This entry searches 15 crystals of space group I-42m for one with a bulk modulus of 179.77 GPa, allowing 6.00 GPa. I calculate candidates in turn with PBE, using VASP.

The following table shows the formation energy of the candidates, as obtained in earlier calculations.

```
candidate	formation energy (eV/atom)
KAg2PS4	-0.48
Be3CdO4	-2.10
Zr2GeSnO8	-2.48
ZnCdHg2Te4	-0.31
KLi2PS4	-0.98
LaLuAl2O6	-3.28
KTaAg2S4	-0.72
KNbAg2S4	-0.70
Be3HgO4	-1.85
Al2GaInSb4	-0.15
In4As3P	-0.24
Li3PSe4	-0.77
K2Li2HfTiN4	-0.89
Cs3NbO8	-1.44
Mg2ZnCdS4	-1.06
```

For crystals of space group I-42m, those whose formation energy is higher have mostly had a bulk modulus that is lower, according to earlier results. That guides which candidate comes next.

The calculation for ZnCdHg2Te4, the first candidate, gives 36.41 GPa. Since the value is too low, a lower formation energy is needed. Be3CdO4 has −2.10 eV/atom and gives 170.36 GPa. A straight line through the last two results puts the target at a formation energy of about −2.23 eV/atom. Of those left, Zr2GeSnO8 comes nearest (−2.48 eV/atom). It gives 186.96 GPa. Summary after three runs: the search found no crystal. With 179.77 GPa as the target, the search rule and the results in hand place the wanted formation energy between −2.48 eV/atom and −2.10 eV/atom, and no remaining candidate has a value there. The closest result was 186.96 GPa, for Zr2GeSnO8.